This workflow searches 9 crystals of space group P3m1 that contain sulfur for a band gap of 0.23 eV, accepting results within 0.05 eV. Each candidate is calculated in turn with PBE in the unnamed code. Earlier calculations give the following values of formation energy for the candidates.

| candidate | formation energy (eV/atom) |
|---|---|
| Zn3Cd3Se2S4 | -0.6881 |
| Hg6TeSe4S | -0.1779 |
| Zn2Cd4TeS5 | -0.6343 |
| Cd6TeSe4S | -0.5893 |
| MgPbS2 | -0.8604 |
| HgPbS2 | -0.2466 |
| Zn6TeSe4S | -0.6566 |
| LaGd3S6 | -2.0490 |
| Mg2Zn2Cd2Se5S | -0.8444 |

The search draws on a trend seen in earlier results for crystals of space group P3m1 that contain sulfur, where a higher formation energy mostly comes with a smaller band gap. We begin with Zn6TeSe4S, which gives 0.34 eV. As the value exceeds the target, a crystal with a higher formation energy is chosen next. This is Cd6TeSe4S, at -0.5893 eV/atom, and the result is 0.00 eV. The result lies below the target. We therefore move to a lower formation energy and try Zn2Cd4TeS5 (-0.6343 eV/atom), which gives 0.26 eV. This crystal meets the target of 0.23 eV, which concludes the search after three runs.